**Exercise: the biaxial strain in the (110) plane that gives CoN (zinc blende) a chosen strain normal to the plane**

Exercise: at which biaxial strain in the (110) plane does the strain normal to the plane of CoN (zinc blende) reach −3.992 %, within 0.400 %? Calculations with CHGNet 0.3.0 in the chgnet package answer this. Only the settings -2, -1, +1 and +2 % can be used for runs.

At +1 %, the first run gives −2.588 %.

So far the result is too high, and a crystal that is stretched in a plane usually gets thinner across it. This points to +2 %, which gives −4.225 %.

This lies within the tolerance, so the search ends after two runs.